Tuning the uniaxial stress of Ti4NbCrN6 (P-3m1) by varying the strain along [0001] under uniaxial stress

The task is to find the strain along [0001] under uniaxial stress at which Ti4NbCrN6 (P-3m1) has a uniaxial stress of -1.4 GPa, within 0.3 GPa. For this, calculations are made with PET-OMat-S in UPET. Calculations can be run only at the following settings: -1, -0.5, +0.5 and +1 %.

A value of 1.5 GPa is found in the first run, which is made at +0.5 %. The result obtained so far is too high. This can be corrected by using the fact that more stretching needs more tensile stress. On that basis -0.5 % is chosen, giving -1.3 GPa. The result is close enough to the target, -1.4 GPa, and no further runs are needed. In total, two runs were made.